For MoTeSe (P-6m2), we ask which biaxial strain in the (0001) plane gives a mean nearest-neighbour distance of 2.6372 Å, with a tolerance of 0.0009 Å, and answer it with PET-OMat-S+D3(BJ) runs in UPET 0.3.1. Runs can be performed at -1, 0, +1 and +2 %, but not at any intermediate setting.

Our first run is at −1 % and gives 2.6177 Å.

The result so far is too low. Since stretching a crystal usually moves its atoms apart, we move to 0 %, which gives 2.6237 Å.

Drawing a straight line through the latest two points puts the target near +2.3 %. At +2 %, the closest setting, the result is 2.6366 Å.

This lies within the tolerance, which completes the search.